We search for the biaxial strain in the (111) plane that brings the band gap of KF (rock salt) to 5.910 eV ± 0.010 eV, using PBE in Quantum ESPRESSO. Runs are restricted to 0, +1.2, +2.4 and +3.6 %, with no intermediate settings possible.

At 0 %, the first calculation yields 6.001 eV. Too high a value from the first run, made at the outermost setting, leaves one side to search. Running +2.4 % next yields 5.831 eV.

A straight line through the last two results puts the target near +1.3 %. We run the nearest available setting, +1.2 %, and get 5.915 eV. The tolerance is met, and the search concludes.